## The electron affinity across films that contain sodium: a search for one value

Our goal is an electron affinity of 3.05 eV, within 0.10 eV, among 14 films that contain sodium. We compute the electron affinity of one candidate after another with PBEsol in the unnamed plane-wave code. The next table collects the band gap for each candidate, as found in earlier calculations.

```json
[
  {"candidate": "Na2MnCl4(010)", "crystal structure": "Pbam", "film": "17.6 Å", "band gap (eV)": 1.819},
  {"candidate": "NaLiAl2Se4(110)", "crystal structure": "C222_1", "film": "13.2 Å", "band gap (eV)": 2.394},
  {"candidate": "NaPN2(110)", "crystal structure": "I-42d", "film": "10.5 Å", "band gap (eV)": 2.946},
  {"candidate": "BaNaP(10-10)", "crystal structure": "P-62m", "film": "20.4 Å", "band gap (eV)": 0.597},
  {"candidate": "Na3LiAgBr2Cl3(100)", "crystal structure": "Imm2", "film": "6.0 Å", "band gap (eV)": 1.356},
  {"candidate": "Na2Ag3Cl5(010)", "crystal structure": "C2/m", "film": "3.9 Å", "band gap (eV)": 2.685},
  {"candidate": "Na2HfZnO4(010)", "crystal structure": "C2/m", "film": "7.8 Å", "band gap (eV)": 1.624},
  {"candidate": "Na2Be2O3(001)", "crystal structure": "P2_1/c", "film": "12.3 Å", "band gap (eV)": 3.111},
  {"candidate": "NaBiO3(11-20)", "crystal structure": "R-3", "film": "11.2 Å", "band gap (eV)": 0.924},
  {"candidate": "NaLi2Sc3N3Cl3(010)", "crystal structure": "Cm", "film": "15.0 Å", "band gap (eV)": 2.878},
  {"candidate": "NaBiS2(11-20)", "crystal structure": "R-3m", "film": "6.1 Å", "band gap (eV)": 0.508},
  {"candidate": "KNa2SbS4(001)", "crystal structure": "I-42m", "film": "11.7 Å", "band gap (eV)": 2.177},
  {"candidate": "NaHO(010)", "crystal structure": "P2_1/m", "film": "5.1 Å", "band gap (eV)": 2.545},
  {"candidate": "Na5LiC6(010)", "crystal structure": "Imm2", "film": "18.2 Å", "band gap (eV)": 3.192}
]
```

Earlier results on films that contain sodium point to a trend: where the band gap is larger, the electron affinity is mostly smaller. This trend guides the choice.

We start with Na2MnCl4(010), whose electron affinity comes out at 3.34 eV. Since the value lies above the target, we move to a larger band gap and take KNa2SbS4(001), at 2.177 eV. It yields 3.94 eV. Against the rule of thumb, KNa2SbS4(001) leaves us further from the target, which shows the limits of the band gap as a guide. We need a lower value, so we choose NaPN2(110), with a larger band gap of 2.946 eV. Its result is 2.28 eV. A linear estimate from the last two results points to a band gap of about 2.589 eV. We take NaHO(010), at 2.545 eV the closest remaining candidate, and obtain 1.70 eV. The value for NaHO(010) departs from the target, against expectation. We keep in mind that the band gap is only a guide, and go on. Since the value lies below the target, we move to a smaller band gap and take NaLiAl2Se4(110), at 2.394 eV. It yields 3.11 eV. With this crystal the search is complete after five runs, since it is the one we are looking for.